MnSe (NiAs type): setting the volume per atom by pressure

We want to know at what pressure the volume per atom of MnSe (NiAs type) comes to 15.1 Å³, give or take 0.2 Å³. To find out, we run PBEsol in VASP. You can pick from 0, 4, 8 and 16 GPa, and no other settings are possible for the runs.

The first setting is 0 GPa, which gives 17.4 Å³.

We know that pressure lowers the volume per atom. With the current value too high, that points towards 8 GPa, and the run there gives 15.1 Å³. The result lies within the tolerance, which completes the search.